Goal: among 14 gallium-doped crystals that contain tellurium, find one whose substitution energy is 0.92 eV within 0.05 eV. Calculations use PBEsol in VASP, one crystal at a time.

Earlier calculations give the change in volume per atom of each candidate. They are listed below.

```
candidate     crystal structure                      defect  change in volume (%)
AlCuTe2                   I-42d  Ga-doped, cell of 32 atoms                -0.064
ScTaGe2Te2                 P4mm  Ga-doped, cell of 24 atoms                -0.348
HgZnTe2                  P6_3mc  Ga-doped, cell of 32 atoms                 1.103
HgCdTe2                    P3m1  Ga-doped, cell of 36 atoms                -0.293
Zn4BeTe4Se                  R3m  Ga-doped, cell of 30 atoms                 1.312
ReTeS                     F-43m  Ga-doped, cell of 24 atoms                 3.835
LiInTe2                   I-42d  Ga-doped, cell of 32 atoms                -1.220
Zn3Cd3TeS5                 P3m1  Ga-doped, cell of 36 atoms                 1.328
Hg2TeS                     P3m1  Ga-doped, cell of 36 atoms                -0.534
Zn3CdTe2Se2                  Pm  Ga-doped, cell of 32 atoms                 1.144
MgZnTe2                   P-4m2  Ga-doped, cell of 32 atoms                 1.234
Sn4Pb2Te3Se3               P2/m  Ga-doped, cell of 24 atoms                -2.303
Mg2Cd3Te5                   R3m  Ga-doped, cell of 30 atoms                 0.017
CdTe                zinc blende  Ga-doped, cell of 32 atoms                 0.036
```

Earlier results show a trend for gallium-doped crystals that contain tellurium. A larger change in volume per atom usually comes with a higher substitution energy. We choose candidates with this in mind.

We start with Ga-doped CdTe, which gives 1.00 eV. Since the result is too high, the next candidate has a smaller change in volume per atom: Ga-doped AlCuTe2, at -0.064 %, giving 0.23 eV. This is too low, so we pick a crystal with a larger change in volume per atom: Ga-doped Mg2Cd3Te5, at 0.017 %. It gives 0.95 eV. This crystal fits, and the search is done after three runs.